### Search over share of Ga replaced by Al for a target transverse speed of sound in ScGa3In2N6 (Cm)

We search for the share of Ga replaced by Al at which the transverse speed of sound of ScGa3In2N6 (Cm) reaches 3.84 km/s within 0.03 km/s, using PBE calculations in the unnamed code. The available settings are limited to 0, 33.3, 66.7 and 100 %.

The search begins at 0 %, which gives 3.36 km/s. The result at the extreme setting lies below the target, which leaves settings on a single side. Of these, 66.7 % is the next to run, and it returns 3.67 km/s.

Since the previous step falls short, we proceed in the same direction to 100 %, which yields 3.86 km/s. The result meets the target of 3.84 km/s within the tolerance, so the search stops after three runs.